We looked for the pressure at which Cd4Te2SeS (Pm) has a band gap of 0.384 eV, to within 0.005 eV, using PBE+D3 in PySCF. The crystal structures had been relaxed with PBE before these calculations. Runs were only possible at 0, 0.5, 1, 1.5 and 2 GPa.

Starting at 0 GPa, we obtained 0.334 eV. After the first run at the end of the range gave too low a value, the only settings left were on one side of it. We ran 0.5 GPa next. The result was 0.357 eV. Drawing a straight line through the last two results put the target near 1.09 GPa. The closest setting we could use was 1 GPa. It gave 0.381 eV. The value was within the tolerance, so we stopped after three runs.